For K2Se (antifluorite), which biaxial strain in the (001) plane gives a mean nearest-neighbour distance of 3.364 Å, within 0.003 Å? We answer this with calculations in SIESTA, using PBE+D3+SOC. Calculations can be run only at the following settings: 0, +1.2, +2.4 and +3.6 %.

Starting at +1.2 %, we obtain 3.345 Å. So far the result is too low. Given that stretching a crystal usually moves its atoms apart, the setting on the side indicated is +3.6 %, and it yields 3.384 Å. The last two points, joined by a straight line, reach the target at about +2.4 %. The closest available setting, +2.4 %, gives 3.364 Å. That is close enough to the target to count, and the search ends here.

Below, the runs just described are listed in the order in which they took place.

\begin{tabular}{lr}
\hline
strain (\%) & mean nearest-neighbour distance (Å) \\
\hline
1.2 & 3.345 \\
3.6 & 3.384 \\
2.4 & 3.364 \\
\hline
\end{tabular}